Calculations with PBE, performed in VASP for one candidate at a time, are used to find which of 10 crystals of space group P-43m has a volume per atom of 21.3 Å³ to within 0.7 Å³. For all candidates, the mean atomic mass is available in advance, as shown below.

```
candidate,mean atomic mass (u)
Ga4Bi3P,117.1
MgCd3Te4,109.0
ScH5,8.3
Mo3P4,58.8
SbP3S4,42.9
MgCd3Se4,84.7
MgCd3S4,61.2
Be4PtGe3,56.1
Ga3BAs4,65.0
Bi4Te3,174.1
```

In earlier results for crystals of space group P-43m, the crystals with a higher mean atomic mass mostly also have a larger volume per atom. The search makes use of this. The first calculation, for ScH5, gives 8.0 Å³. This is too low, so a crystal with a higher mean atomic mass is taken next. The choice is Ga3BAs4, with a mean atomic mass of 65.0 u, and it gives 21.0 Å³. It is thus the crystal that was sought, and the search ends here.